## Adjusting pressure to reach a chosen lattice parameter a in Bi2SeO2 (I4/mmm)

At which pressure does the lattice parameter a of Bi2SeO2 (I4/mmm) come to 3.9360 Å, within 0.0030 Å? Calculations with PBE, run in CP2K 2026.2, are used to settle this. No runs can be made between the listed settings, which are 0, 1.5, 3 and 4.5 GPa.

A first calculation at 0 GPa yields 3.9537 Å. It is known that pressure usually shortens the lattice parameters. With the value so far too high, the workflow continues on the side this indicates and calculates 1.5 GPa, which yields 3.9340 Å. This meets the target within the allowed tolerance, and the search ends with two runs in total. An interpolation between the calculated points places the exact value of 3.9360 Å at about 1.35 GPa.